A search among crystals of space group P-6m2 that contain ruthenium for a chosen Fermi velocity

The question was which of 12 crystals of space group P-6m2 that contain ruthenium had a Fermi velocity of 5.05 ×10⁵ m/s, within 0.10 ×10⁵ m/s. The Fermi velocity was calculated with PBEsol in Quantum ESPRESSO, one candidate at a time. The mean nearest-neighbour distance of each candidate was known from earlier calculations and is listed in the following table.

```
candidate	mean nearest-neighbour distance (Å)
CoNi2Ru	2.4742
Cu3Ru	2.5358
PtRu3	2.6373
IrRu3	2.6287
Al3Ru	2.6036
NiIrRu2	2.5693
RhRu3	2.6210
CuRu3	2.5961
NiRu2Mo	2.5808
NbRuCN	2.0336
NiPtRu2	2.5616
CoNiRu2	2.5132
```

In choosing among the candidates, use was made of earlier results for crystals of space group P-6m2 that contain ruthenium: those with a larger mean nearest-neighbour distance had mostly shown a higher Fermi velocity.

The search began with IrRu3, which gave 6.19 ×10⁵ m/s.

As the value was above the target, CoNi2Ru was calculated next, having a smaller mean nearest-neighbour distance, 2.4742 Å. It gave 2.54 ×10⁵ m/s.

A linear estimate from the last two results placed the target near a mean nearest-neighbour distance of 2.5804 Å. The closest remaining candidate was NiRu2Mo, with 2.5808 Å, which gave 2.99 ×10⁵ m/s.

The result fell short of the target, and a candidate with a larger mean nearest-neighbour distance was chosen, Al3Ru at 2.6036 Å. This gave 5.30 ×10⁵ m/s.

The result exceeded the target, and a candidate with a smaller mean nearest-neighbour distance was chosen, CuRu3 at 2.5961 Å. This gave 5.10 ×10⁵ m/s.

It was thus the crystal that had been looked for, with a result matching the target of 5.05 ×10⁵ m/s.